On the strain along [100] under uniaxial stress required for a given volume per atom of Mg2Zn3O5 (Imm2)

The aim is to find the strain along [100] under uniaxial stress at which the volume per atom of Mg2Zn3O5 (Imm2) equals 11.859 Å³, within a tolerance of 0.005 Å³. The calculations use rigid-ion Morse in LAMMPS 22 Jul 2025. The set of settings at which calculations were possible is limited to -2, -1, 0, +1 and +2 %.

At -2 %, the initial run yields 11.773 Å³. Given that the present result is too low, and given that stretching a crystal usually gives it more volume, the appropriate next setting is -1 %. It gives 11.808 Å³. A straight line through the last two results reaches the target at about +0.5 %. The nearest available setting is 0 %, which gives 11.837 Å³. The last two results, joined by a straight line, indicate a setting of about +0.8 %. The next run uses the closest available value, +1 %, and gives 11.860 Å³. The result is therefore within the tolerance, and the search concludes.